The uniaxial stress of CoNiCu (I4mm) is to be brought to −1.22 GPa, within 0.10 GPa. The required strain along [110] under uniaxial stress is found by runs with PET-OMat-S, done in UPET. The runs are limited to -1, -0.5, +0.5 and +1 %.

At +1 %, a first value of 1.27 GPa is obtained.
+0.5 % is chosen next. The reason is that the current value is too high and more stretching needs more tensile stress. The run at +0.5 % gives 0.63 GPa.
The target is placed at about −0.95 % by a straight line through the last two runs. The run at −1 %, the nearest setting, gives −1.16 GPa.
This is within the tolerance, and the search ends.

The runs are collected in the table below. They are given in the order in which they were carried out.

<table>
<tr><th>strain (%)</th><th>uniaxial stress (GPa)</th></tr>
<tr><td>1</td><td>1.27</td></tr>
<tr><td>0.5</td><td>0.63</td></tr>
<tr><td>−1</td><td>−1.16</td></tr>
</table>